Goal of this search: a volume per atom of 8.639 Å³ for Al2O3 (R-3c), with a tolerance of 0.009 Å³. The setting varied is biaxial strain in the (10-10) plane. Calculations use PET-OMAD-S in UPET. The choice of settings is fixed. Calculations can be done at 0, +0.5, +1 and +1.5 %, and at no other values.

The search begins at 0 %, with a result of 8.573 Å³. We know that stretching a crystal usually gives it more volume. The current value is too low. This points to +0.5 % as the next setting. The result is 8.634 Å³. The result matches 8.639 Å³ within the tolerance. We stop here.